### Matching a target effective hole mass within crystals of 5 elements

The aim is to identify, among 10 crystals of 5 elements, a crystal with an effective hole mass of 0.26 mₑ within 0.05 mₑ, calculating the effective hole mass of one candidate after another with PBEsol in the unnamed code.

Values of the band gap from earlier calculations are available for all candidates and are shown below.

| candidate | structure | band gap (eV) |
|---|---|---|
| Ba3Sr2Ta2Nb2O15 | P3m1 | 3.127 |
| Ca2LiMg2B3N6 | Fmmm | 1.968 |
| AlGa4SbAs2P2 | Cm | 0.672 |
| Ga2CuPSeS | C222_1 | 0.325 |
| CaMgAlAgS4 | I-4 | 2.147 |
| Mg3SiGe2P3N3 | P31m | 1.417 |
| Zn3Al3Sb2AsSe3 | Cm | 0.474 |
| Al2Ga3In2BP8 | Pm | 0.679 |
| SrCa2Ga3Ge3H3 | R3 | 0.330 |
| ZnCuAgGeS4 | I-4 | 0.308 |

Earlier results for crystals of 5 elements show that those with a larger band gap mostly have a larger effective hole mass, and this guides the choice of candidates.

Starting with ZnCuAgGeS4, the calculation gives 0.20 mₑ.

As the result is too low, the search moves to a larger band gap and takes Zn3Al3Sb2AsSe3 (0.474 eV), which comes out at 0.20 mₑ.

The value is too low, which points to a larger band gap. The next choice, AlGa4SbAs2P2 at 0.672 eV, yields 0.16 mₑ.

With AlGa4SbAs2P2 the value went the wrong way, despite what the band gap suggested, so more than the band gap is at work here. Further candidates follow. As the result is too low, the search moves to a larger band gap and takes Mg3SiGe2P3N3 (1.417 eV), which comes out at 0.35 mₑ.

That is too high, so a crystal with a smaller band gap is chosen next: Al2Ga3In2BP8, whose band gap is 0.679 eV. It gives 0.24 mₑ.

With this the result falls inside the tolerance, which identifies the crystal that was looked for.